To determine the pressure that gives Ga4Cl7 (R-3m) a lattice parameter c of 40.1520 Å (within 0.2000 Å), I performed calculations with r2SCAN in VASP 6.6.1. The available data are limited to the settings 0, 2, 4 and 6 GPa.

The run at 0 GPa, with which I began, gives 42.9491 Å.

It is known that pressure usually shortens the lattice parameters. With the current value too high, this points me towards 4 GPa, where the result is 40.2423 Å. This meets the target of 40.1520 Å within the tolerance, which concludes the search.